**Finding a crystal with a wanted density among crystals of space group Amm2**

This part looks for a crystal among 11 crystals of space group Amm2 whose density is 2.7 g/cm³, with a tolerance of 0.3 g/cm³. Candidates are calculated one after the other with PBE, using the unnamed code.

The mean atomic mass of each candidate is already known and is listed in the table below.

| candidate | mean atomic mass (u) |
|---|---|
| Ti3Co2NiSi3 | 44.9 |
| TiPN3 | 24.2 |
| Fe2CoPt | 91.4 |
| Al3B3PN5 | 17.9 |
| CsK5S6 | 43.4 |
| MgCdSn2PbS5 | 74.2 |
| TiNbGe2 | 71.5 |
| Ga3InP4 | 56.0 |
| Fe2CoNi | 57.3 |
| GePN3 | 29.1 |
| Fe2CoPd | 69.3 |

Earlier results for crystals of space group Amm2 show that those with a higher mean atomic mass mostly also have a higher density. This was used to guide the choice of candidates. Starting with TiPN3, the density comes out as 3.1 g/cm³. Since the result is above the target, a crystal with a lower mean atomic mass is chosen next. This is Al3B3PN5, whose mean atomic mass is 17.9 u, and it gives 2.7 g/cm³. This matches the target of 2.7 g/cm³ within the tolerance, so the search among the crystals ends here.